This search addresses the thickness of a film with (110) faces at which FePt (P4/mmm) attains a work function of 5.107 eV (tolerance 0.005 eV), using GPAW at the PBEsol level. The accessible settings were limited to 3.8, 5.7, 7.6 and 9.5 Å, and no intermediate values were considered.

An initial run at 5.7 Å yields 5.092 eV. A value below the target is obtained, so a second point is required to establish the trend. At 7.6 Å, 5.066 eV results. As the value moved away from the target, the search is turned around, and the next run at 3.8 Å yields 5.107 eV. The tolerance is therefore satisfied, and the search was completed after three runs.